The task: find the biaxial strain in the (001) plane that gives Lu2Ti2O7 (Fd-3m) a mean nearest-neighbour distance of 1.982 Å, within 0.001 Å. We use PBEsol in VASP. The available runs use -3, -2, -1 and 0 %, and nothing lies in between.

At 0 %, the first calculation yields 1.999 Å. At this point the value is too high. The next run uses −2 %, because stretching a crystal usually moves its atoms apart, and it gives 1.982 Å. This meets the target of 1.982 Å within the tolerance, after two runs in total.